**Which of the crystals of space group Immm that contain boron meets the product of resistivity and mean free path requirement**

This memo describes a search among 8 crystals of space group Immm that contain boron for a crystal whose product of resistivity and mean free path is 7.527 ×10⁻¹⁶ Ω m², within 0.100 ×10⁻¹⁶ Ω m². Each candidate is calculated in turn with PBEsol in VASP. Previous calculations provide the volume per atom for all candidates, summarised here.

| candidate | volume per atom (Å³) |
|---|---|
| YScB4 | 10.89 |
| ZrNbB4 | 9.56 |
| NiW2B2 | 10.17 |
| TiNbB4 | 8.75 |
| HfNbB4 | 9.39 |
| NbMoB4 | 8.85 |
| NbVB4 | 8.46 |
| ZrVB4 | 8.97 |

Among crystals of space group Immm that contain boron, a larger volume per atom has mostly gone together with a larger product of resistivity and mean free path in earlier results, and the search uses this to choose the next candidate.

The first candidate is HfNbB4, and its product of resistivity and mean free path comes out at 9.581 ×10⁻¹⁶ Ω m². This is too high, so the next candidate has a smaller volume per atom: NbMoB4, whose volume per atom is 8.85 Å³. It gives 7.509 ×10⁻¹⁶ Ω m². With this result, the search for a crystal near 7.527 ×10⁻¹⁶ Ω m² is complete.